The question is which of 12 crystals of space group P-43m has an elastic constant C11 of 37.95 GPa. A tolerance of 9.00 GPa is allowed. Each candidate is calculated one at a time with PBE in CP2K. The table gives the formation energy for each candidate. These values come from earlier calculations.

```
candidate   formation energy (eV/atom)
Cs4SnS4                          -0.97
AlB3P4                           -0.25
SrLi3GaTe4                       -0.75
SiSn3C4                           0.67
Si3Sn5                            0.16
Rb4SnS4                          -0.94
SrLi3InTe4                       -0.78
SnC7                              1.34
Si3Ge4Sn                          0.07
Al4P3N                           -0.67
SrLi3AlTe4                       -0.80
Si7Sn                             0.09
```

The choice rests on earlier results for crystals of space group P-43m. There, a higher formation energy mostly comes with a higher elastic constant C11. The first candidate is AlB3P4. Its elastic constant C11 comes out as 241.94 GPa. The value is too high. We choose Cs4SnS4, whose formation energy is lower, at -0.97 eV/atom. It returns 18.63 GPa. A straight line through the last two results puts the target at a formation energy of about -0.91 eV/atom. Among those left, Rb4SnS4 comes nearest, at -0.94 eV/atom. It gives 24.00 GPa. The value is too low. We choose SrLi3InTe4, whose formation energy is higher, at -0.78 eV/atom. It returns 42.77 GPa. That is the crystal we wanted. The search took four runs.